**Tuning the minimum optical phonon frequency of BaZrO3 (cubic perovskite) by strain along [111] under uniaxial stress**

Using VASP with LDA, I determine at which strain along [111] under uniaxial stress the minimum optical phonon frequency of BaZrO3 (cubic perovskite) is 90.0 cm⁻¹, to within 1.0 cm⁻¹. I can run the calculations only at the following settings: 0, +0.8, +1.6 and +2.4 %.

I begin with a run at 0 % and obtain 103.2 cm⁻¹.

I began at the extreme setting of the range. That result was above the target, which leaves only the settings on one side. With +1.6 % I get 89.7 cm⁻¹. That meets the target of 90.0 cm⁻¹ within the tolerance, and the search ends after two runs.